The aim was to find the biaxial strain in the (001) plane at which the minimum direct gap of PHF2 (P2_12_12_1) reached 2.69 eV, within 0.01 eV. This was determined by calculations with vdW-DF-cx in SIESTA. Only the settings -2.25, -1.5, -0.75 and 0 % were accessible to the calculations.

Starting at 0 %, the calculation gave a value of 2.85 eV. Because the opening run sat at an extreme of the range and its result exceeded the target, the search continued from the one side left open. Setting -0.75 % was tried next and yielded 2.79 eV. A straight line through the last two results reached the target at about -2.00 %. The nearest available setting was -2.25 %, which gave 2.67 eV. The results at -2.25 % and -0.75 % bracketed the target. A run at -1.5 %, which lay between them, gave 2.73 eV. The search therefore found no suitable setting. Of the two neighbouring settings -2.25 % and -1.5 %, whose results lay on either side of the target of 2.69 eV, -2.25 % was closer, with 2.67 eV. Linear interpolation gave an estimate of about -2.00 %.